**Locating a prescribed minimum optical phonon frequency among crystals of space group I-42d**

Among 13 crystals of space group I-42d, a crystal is sought whose minimum optical phonon frequency lies within 10.0 cm⁻¹ of 80.7 cm⁻¹. The minimum optical phonon frequency is obtained candidate by candidate from PBEsol calculations in VASP 6.6.1.

Earlier calculations give the following values of the bulk modulus for the candidates.

```
candidate,bulk modulus (GPa)
SiSe2,22.85
CdSiAs2,67.18
LiGaTe2,29.53
Mg2GeO4,72.73
B2PN,243.28
Ga2SiS,67.00
AlCuS2,90.95
Hg2TeS,49.91
B2CS,221.91
Be2SeS,87.60
Mg2TeS,46.26
GeSe2,18.19
GaCuTe2,56.01
```

The choice among the candidates draws on earlier results for crystals of space group I-42d, in which those with a higher bulk modulus mostly also have a higher minimum optical phonon frequency.

1. The search started from B2PN, for which the calculated minimum optical phonon frequency is 391.2 cm⁻¹.
2. The last result is too high, so a crystal with a lower bulk modulus was taken next: Ga2SiS, with a bulk modulus of 67.00 GPa. It gave 78.1 cm⁻¹.

This crystal is therefore the one sought, and the search is concluded after two runs.